Task: among 10 films with (110) faces, locate one whose ionisation energy lies within 0.2 eV of 3.8 eV. Each candidate gets its own PBE calculation in CP2K 2026.2. Before these calculations, another method, PBEsol, relaxes the crystal structures. For each candidate, the band gap is already known from earlier calculations. The table collects these values.

```
candidate         crystal structure    film  band gap (eV)
In2Si2O7(110)                  C2/m  15.6 Å           2.41
Cs2Pt3Se2S2(110)               Fmm2   5.6 Å           0.26
Pb2TeSe(110)                 Pmc2_1   9.5 Å           0.44
Zn2GeO4(110)                  I-42d  10.1 Å           1.79
LaH3(110)                     Fm-3m   5.8 Å           0.65
SnSiO4(110)                  C222_1  15.3 Å           2.61
NaLiCl2(110)                 P4/mmm   8.1 Å           5.41
TaCrO4(110)                  I4_1md   7.0 Å           1.04
Cs2TiBr2Cl4(110)               Imm2  12.0 Å           1.79
YSc4N5(110)                    I4/m  20.4 Å           0.17
```

For films with (110) faces, earlier results link a larger band gap to a higher ionisation energy in most cases. That guides which candidate comes next. We begin the search at In2Si2O7(110), which yields 7.3 eV. Above target, so a smaller band gap is next: YSc4N5(110) (0.17 eV) gives 3.9 eV. This is the crystal we want, and the search ends.